### The Young's modulus of crystals that contain aluminium and the search for a wanted value

We seek, among 11 crystals that contain aluminium, a crystal with a Young's modulus of 268.32 GPa to within 6.00 GPa. Each candidate is calculated in turn with PBEsol, using VASP 6.6.1. For each of the candidates, the volume per atom has been determined in previous calculations. The values are as follows.

| candidate | structure | volume per atom (Å³) |
|---|---|---|
| AlNi2Mo | Heusler | 12.46 |
| SrAl2H2 | P-3m1 | 16.01 |
| Al4Sb2AsP | I-42m | 25.27 |
| AlGa2InAs4 | I-42m | 24.04 |
| AlBSbAs | R3m | 20.61 |
| AlInSbP | P-4m2 | 27.03 |
| Al3Sb2P | P3m1 | 26.18 |
| AlB3AsP3 | P3m1 | 14.04 |
| AlGaO3 | R3m | 9.59 |
| BeAlNi2 | Heusler | 10.32 |
| NaMg2AlSe4 | I-42m | 26.16 |

Earlier results for crystals that contain aluminium show that those with a larger volume per atom mostly have a lower Young's modulus. This guides the choice among the candidates.

For the first candidate, AlB3AsP3, the Young's modulus is found to be 219.47 GPa. As the last result is too low, we move to AlGaO3, whose volume per atom is smaller at 9.59 Å³, and obtain 264.63 GPa. This meets the target 268.32 GPa within the tolerance, and the search among the crystals concludes after two runs.